### Finding the strain along [010] under uniaxial stress that gives TaMo6 (Fmmm) a chosen density

The question here is at which strain along [010] under uniaxial stress the density of TaMo6 (Fmmm) reaches 11.12 g/cm³, to within 0.01 g/cm³. We answer it with PET-MAD-S 1.6 calculations in UPET. Only a fixed set of settings is available for the runs, namely 0, +1, +2 and +3 %.

Our first calculation is at 0 %. The result is 11.17 g/cm³. The result so far is too high. Since stretching a crystal usually lowers its density, the next setting should lie on the side that corrects this, so we ran +2 %, which gave 11.07 g/cm³. The last two runs define a straight line, and it meets the target at about +1.0 %. Since +1 % is the nearest setting we can use, we run there and find 11.12 g/cm³. That is close enough to the target of 11.12 g/cm³, and no further runs were needed. In total the search took three runs.